It is to be found which of 14 crystals of space group R-3m reaches a volume per atom of 17.6 Å³ to within 0.9 Å³. For this, PBE+D3(BJ) calculations in VASP are run on one candidate at a time.

The following table gives the mean atomic mass, already known, for each candidate.

```
candidate	mean atomic mass (u)
GaP	50.3
RbAs2	78.4
CdF2	50.1
Bi2Se3	131.0
BiSb2	150.8
InSb	118.3
BeF	14.0
CoO	37.5
Nb	92.9
BiTe	168.3
CaS2	34.7
WSe2	113.9
Li	6.9
As	74.9
```

In choosing candidates, use is made of earlier results for crystals of space group R-3m, in which a larger volume per atom was mostly found where the mean atomic mass was higher.

A first calculation was made for GaP, giving 20.3 Å³. That is too high, so the next candidate should have a lower mean atomic mass: CaS2, with a mean atomic mass of 34.7 u. It gives 23.1 Å³. With CaS2, the result moved in the wrong direction, contrary to the rule of thumb. The mean atomic mass alone is evidently not decisive, and the search was carried on. Since the result was too high, Li was chosen next for its lower mean atomic mass of 6.9 u. A value of 18.1 Å³ was obtained. This crystal is therefore taken to be the one sought, and the search is concluded after three runs.